Finding a crystal with a set density of states near the Fermi level among crystals that contain nickel

Search over 13 crystals that contain nickel for a density of states near the Fermi level of 0.162 states/eV per atom, to within 0.040 states/eV per atom. Calculations: WC in SIESTA, one crystal at a time. Before these runs the structures were relaxed with a different method, PBEsol.

Known mean atomic mass for all candidates:

<table>
<tr><th>candidate</th><th>structure</th><th>mean atomic mass (u)</th></tr>
<tr><td>Fe2Ni3Pt3</td><td>Pmmm</td><td>109</td></tr>
<tr><td>LaNiPtSi2</td><td>I4mm</td><td>90</td></tr>
<tr><td>Ni2SiGe</td><td>Pmc2_1</td><td>55</td></tr>
<tr><td>YNi5</td><td>P6/mmm</td><td>64</td></tr>
<tr><td>Al4Ni3Pt</td><td>P4/mmm</td><td>60</td></tr>
<tr><td>Ni4CuAuSn2</td><td>Amm2</td><td>92</td></tr>
<tr><td>Ni6PdPt</td><td>P4/mmm</td><td>82</td></tr>
<tr><td>CoNiSi4</td><td>R-3m</td><td>38</td></tr>
<tr><td>Co2NiSi6</td><td>Immm</td><td>38</td></tr>
<tr><td>Co2Ni2PdPt3</td><td>P4mm</td><td>116</td></tr>
<tr><td>CoNi3B2</td><td>Fmm2</td><td>43</td></tr>
<tr><td>NiGe</td><td>Pnma</td><td>66</td></tr>
<tr><td>Co2Ni2Pt3Ru</td><td>P4mm</td><td>115</td></tr>
</table>

For crystals that contain nickel, a higher mean atomic mass has mostly gone with a higher density of states near the Fermi level in earlier results. This guides the choice here.

1. Run 1: YNi5, with a density of states near the Fermi level of 1.200 states/eV per atom.
2. Since the last result is too high, tried CoNiSi4 (a lower mean atomic mass, 38 u) and got 0.179 states/eV per atom.

CoNiSi4 gives 0.179 states/eV per atom, close enough to 0.162 states/eV per atom. Stopping here, two runs in all.